We have 13 crystals of four elements. We want one whose Young's modulus is 105 GPa, give or take 8 GPa. The Young's modulus comes from PET-MAD-S 1.6 calculations in UPET 0.3.1, one crystal after another. The table lists the volume per atom for each candidate. These values come from earlier calculations.

\begin{tabular}{lrr}
\hline
candidate & structure & volume per atom (Å³) \\
\hline
Al2Ga2InP5 & R3m & 21.41 \\
Y3ScGa2N6 & Cm & 14.96 \\
ZnCd2Br4F2 & P4/mmm & 27.34 \\
TiNbRu2O8 & P2/m & 10.82 \\
Cs4Hg2TeS3 & Pm & 40.18 \\
Ti2TaNbSi8 & Pm & 14.38 \\
In4SbAs2N & Pm & 25.94 \\
YScInN3 & I4mm & 12.96 \\
Ge3Sn3P2N6 & P-6 & 17.34 \\
PdPtSbAs & P3m1 & 19.31 \\
Y6AlInN8 & C2/m & 13.59 \\
NaScAg2As2 & P-62m & 19.77 \\
Al2In3Sb3As2 & Imm2 & 29.84 \\
\hline
\end{tabular}

Earlier results for crystals of four elements give a useful rule. A larger volume per atom mostly comes with a lower Young's modulus. So the volume per atom guides the choice.

For Cs4Hg2TeS3, the first candidate, the Young's modulus is 10 GPa.

Below the target. Next candidate: Al2In3Sb3As2, with a smaller volume per atom of 29.84 Å³. Result: 66 GPa.

From a straight line through the two most recent points, a volume per atom of about 22.64 Å³ is expected to meet the target. Among those left, Al2Ga2InP5 (21.41 Å³) is nearest, and its result is 110 GPa.

That matches the target. The search stops here.